### The pressure at which Hf4WSi5 (R-3m) reaches a chosen lattice parameter a

At which pressure does Hf4WSi5 (R-3m) have a lattice parameter a of 3.740 Å, within 0.008 Å? To find out, we run MACE-MPA-0 calculations in MACE at several settings. Here the available settings are 0, 3, 6 and 9 GPa, and results exist for no others.

Starting at 0 GPa, the result is 3.755 Å. We know that pressure usually shortens the lattice parameters. With the value so far too high, this tells us to continue with 3 GPa, and that run yields 3.717 Å. The target of 3.740 Å lies between the results for 0 GPa and 3 GPa, which are neighbouring settings, yet neither result is within the tolerance. The closer of the two is 0 GPa, with 3.755 Å, and a straight line between the two results reaches the target at about 1.2 GPa.